At what share of Cl replaced by Br is the lattice parameter a of Rb2SnCl6 (Fm-3m) equal to 10.46 Å, within 0.03 Å? We answer with PBE runs in the unnamed plane-wave code. Runs are possible only at 0, 16.7, 50, 83.3 and 100 %.

Start at 16.7 %: the result is 10.55 Å. The value is above the target, but one point gives no direction. A second run at 0 % gives 10.45 Å. This lies within the tolerance, so the search ends after two runs. Between the runs, an interpolation puts exactly 10.46 Å at about 1.7 %.